# Adjusting share of P replaced by As to set the density of Al3InP4 (I-42m)

Target: a density of 4.24 g/cm³ (tolerance 0.06 g/cm³) for Al3InP4 (I-42m), adjusted through the share of P replaced by As. Method: PET-OMAD-S, UPET. Calculations are available only at 0, 25, 50, 75 and 100 %.

The first run, at 75 %, gives 4.00 g/cm³.

Too low. With only one run, the direction is unknown, so 25 % was tried next. The result is 3.41 g/cm³.

Drawing a straight line through the last two points places the target at about 95 %. The run at 100 %, the nearest available setting, gives 4.27 g/cm³.

This is within the tolerance, and the search ends after three runs.